The aim was to find the strain along [11-20] under uniaxial stress at which the uniaxial stress of CdCN2 (R-3m) reached 0.65 GPa, within 0.10 GPa. Calculations with optB86b-vdW in VASP were used to answer this. Calculations could be carried out only at -1.5, -0.75, +0.75 and +1.5 %.

The search began at +1.5 %, which gave 1.14 GPa. The run left the value too high. As more stretching needs more tensile stress, the setting was moved to −0.75 %, and the result was −0.60 GPa.

A linear estimate from the last two runs put the target at about +0.87 %, so the next run was made at the nearest available setting, +0.75 %. It gave 0.58 GPa. The tolerance was met at this point, and the search ended.